One of 11 crystals of space group I-4m2 is wanted whose minimum direct gap is 1.2 eV within 0.1 eV. The minimum direct gap comes from PBE runs in SIESTA 5.4.2, one crystal per run.

The candidates and their volumes per atom, as obtained in earlier calculations:

```
candidate     volume per atom (Å³)
Al3Ga2In2Sb7                32.230
HfTiO4                      13.019
LuTaO4                      14.632
Sc2GeSe4                    24.232
ZrHf2SiO8                   12.334
Al3Ga2In2As7                25.666
Al3Ga2In2P7                 22.710
TaAlO4                      11.771
Lu2ScInN4                   13.085
ZnCd2Se2S                   26.698
Mg2ZnSe2S                   25.051
```

Earlier results for crystals of space group I-4m2 show that those with a larger volume per atom mostly have a smaller minimum direct gap. This guides the choice of candidates. First run: Al3Ga2In2As7, giving 0.5 eV. Below the target. Next is Al3Ga2In2P7, whose volume per atom is smaller at 22.710 Å³, with a result of 1.6 eV. The linear estimate is a volume per atom of about 23.785 Å³. Of the remaining candidates, Sc2GeSe4 comes closest with 24.232 Å³, and it gives 0.8 eV. Outcome after three runs: no hit. The expected range for the volume per atom is 22.710 Å³ to 24.232 Å³, and no candidate left untried lies in it. The value for Sc2GeSe4 came closest, at 0.8 eV.